We want to find the share of Se replaced by S at which GeSe2 (I-42d) has a mean nearest-neighbour distance of 2.2538 Å, give or take 0.0070 Å. To do so, we run calculations with PBEsol in VASP 6.6.1. It helps to keep in mind that the calculations cover just 0, 25, 50, 75 and 100 %, and nothing beyond these settings.

Starting at 25 %, the calculation returns 2.3064 Å. That is too high, and a single run does not show which way to move, so a second run is made at 0 %. It gives 2.3767 Å. Drawing a straight line through the two most recent results points to about 44 %. We take the closest setting, 50 %, and get 2.2820 Å. If the result changed in a straight line, the target would lie at about 65 %. The run at 75 %, the nearest available setting, gives 2.2545 Å. The value now falls within the accepted range around the target, so the search is complete after four runs.

The table below lists every run described above, in the order in which it was carried out.

```
share replaced (%),mean nearest-neighbour distance (Å)
25,2.3064
0,2.3767
50,2.2820
75,2.2545
```